A crystal with a chosen minimum direct gap among crystals that contain boron

One candidate at a time, PBEsol calculations in Quantum ESPRESSO 7.5 give the minimum direct gap of 12 crystals that contain boron, until one reaches 1.089 eV within 0.100 eV. Each crystal structure had been relaxed with PBE beforehand.

The candidates and their known mean atomic masses are as follows.

| candidate | structure | mean atomic mass (u) |
|---|---|---|
| Sc3AlB2N6 | Cm | 22.29 |
| Y2Al3BN6 | P3m1 | 29.47 |
| GaIn2BN4 | Pm | 45.78 |
| B3PN2 | Imm2 | 15.24 |
| MgSnB2O6 | R-3 | 26.06 |
| AlInB2N4 | P-4m2 | 27.43 |
| Al2InBN4 | Pm | 29.45 |
| GaInBN3 | P3m1 | 39.56 |
| ScBN2 | P3m1 | 20.95 |
| NaLiB2O4 | I-4 | 14.44 |
| YSc4B2N7 | Cm | 27.74 |
| Ga3BSb4N8 | Pm | 51.19 |

Within crystals that contain boron, earlier results link a higher mean atomic mass to a smaller minimum direct gap in most cases. This points the search to the next candidate.

The calculation for GaIn2BN4, the first candidate, gives 0.424 eV.

Too low. The next candidate should have a lower mean atomic mass, so we take GaInBN3 (39.56 u). Its result is 0.744 eV.

A straight line through the last two results puts the target at a mean atomic mass of about 32.85 u. Of the remaining candidates, Y2Al3BN6 comes nearest, with 29.47 u, and it gives 2.026 eV.

No crystal meeting the condition was found in three runs. Taken together with the guiding rule, the results narrow the wanted mean atomic mass to the interval between 29.47 u and 39.56 u. The untried candidates all lie outside it, so the search ends. The closest value obtained was 0.744 eV, for GaInBN3.